# A target shear modulus among crystals of space group P-6m2

This search goes through 9 crystals of space group P-6m2 to find one with a shear modulus of 39.8 GPa, within 3.0 GPa. Candidates are calculated one by one with SevenNet-l3i5, using SevenNet.

The following table gives the mean nearest-neighbour distance of the candidates, taken from earlier calculations.

```
candidate   mean nearest-neighbour distance (Å)
Ti2Se2O                                  2.3321
Hf6BiSb                                  3.1043
MgHfInC                                  2.4845
Zr2Ta3NbN6                               2.2172
LuY2ScO6                                 2.1513
MgAu4Ge                                  2.7326
Ni2Pd                                    2.5330
Ir6GePb                                  2.7277
W2MoN3                                   2.1919
```

For crystals of space group P-6m2, earlier results give a useful rule: when the mean nearest-neighbour distance is larger, the shear modulus is mostly lower. The choice below follows this rule.

First, MgAu4Ge is calculated. The result is a shear modulus of 5.1 GPa. The value is short of the target, so a crystal with a smaller mean nearest-neighbour distance comes next. For MgHfInC, with 2.4845 Å, the result is 32.0 GPa. From the last two results, a straight line points to a mean nearest-neighbour distance near 2.4126 Å. Ti2Se2O is nearest among those left, with 2.3321 Å, and gives 38.9 GPa. This result is within the tolerance, so this is the crystal being sought.